I want to know at which biaxial strain in the (001) plane the minimum optical phonon frequency of YClO (P4/nmm) reaches 70 cm⁻¹, within 2 cm⁻¹. I answer this with PBEsol calculations in VASP. The available runs cover -1.5, 0, +1.5 and +3 % and nothing in between.

I start at +1.5 % and get 85 cm⁻¹. That is too high, and one run does not tell me which way to go, so I try −1.5 % next. It gives 110 cm⁻¹. A linear estimate gives about +3.3 %. The nearest available setting is +3 %, and there the value is 71 cm⁻¹. That is within the tolerance, so I ended the search here after three runs.

All runs described above are listed below in the order I made them.

| strain (%) | min. optical phonon at Γ (cm⁻¹) |
|---|---|
| 1.5 | 85 |
| −1.5 | 110 |
| 3 | 71 |